### A target density of states near the Fermi level among crystals that contain yttrium

PBE calculations in ABINIT are run on 12 crystals that contain yttrium, one at a time, until one shows a density of states near the Fermi level of 0.371 states/eV per atom within 0.030 states/eV per atom.

The mean nearest-neighbour distance of every candidate is known from earlier calculations and listed below.

| candidate | structure | mean nearest-neighbour distance (Å) |
|---|---|---|
| YZn | CsCl type | 3.099 |
| YNb | Cm | 2.905 |
| LuYCuOs | F-43m | 2.946 |
| YAg3 | Fm-3m | 3.002 |
| YNi2B2C | I4/mmm | 1.861 |
| YGe2Pb2 | P-3m1 | 2.898 |
| LaYAl4 | F-43m | 2.999 |
| Li2Y2MgSn | P-6m2 | 2.946 |
| YAl3 | Fm-3m | 2.965 |
| Y2MgAu2Sn | P3m1 | 2.870 |
| YSe | rock salt | 2.885 |
| YCd2Ge2 | P-3m1 | 2.783 |

Earlier calculations on crystals that contain yttrium show mean nearest-neighbour distances and densities of states near the Fermi level rising mostly together: a larger mean nearest-neighbour distance tends to come with a higher density of states near the Fermi level. The search relies on this.

We begin with LuYCuOs. Its density of states near the Fermi level comes out as 0.556 states/eV per atom. This is too high, so the next candidate has a smaller mean nearest-neighbour distance: YCd2Ge2, at 2.783 Å. It gives 0.360 states/eV per atom. This crystal is the match, and the search concludes.